Finding a target band gap among crystals of space group P3m1 that contain phosphorus

The question is which of 10 crystals of space group P3m1 that contain phosphorus comes within 0.05 eV of a band gap of 2.05 eV. Calculations with HSE06 in the unnamed plane-wave code check one candidate at a time. These calculations use structures relaxed earlier with PBEsol.

The table gives the known mean atomic mass of each candidate.

| candidate | mean atomic mass (u) |
|---|---|
| Ga2AsP | 61 |
| MgGePN | 35 |
| AlGa2As2P | 58 |
| Al2AsP | 40 |
| Cr5P4I4 | 69 |
| Al3Sb2P | 59 |
| B2PN | 17 |
| Al2InAsP2 | 51 |
| GaIn2P3 | 65 |
| In2AsP | 84 |

Earlier results for crystals of space group P3m1 that contain phosphorus show a trend: as the mean atomic mass grows, the band gap mostly falls. This trend steers the choice of the next candidate.

We start with MgGePN. Its band gap comes out as 2.15 eV.

Since the value is too high, we choose Al2InAsP2, whose mean atomic mass is higher at 51 u. Its result is 2.04 eV.

The result matches the target of 2.05 eV within the tolerance. This is the crystal the search looks for.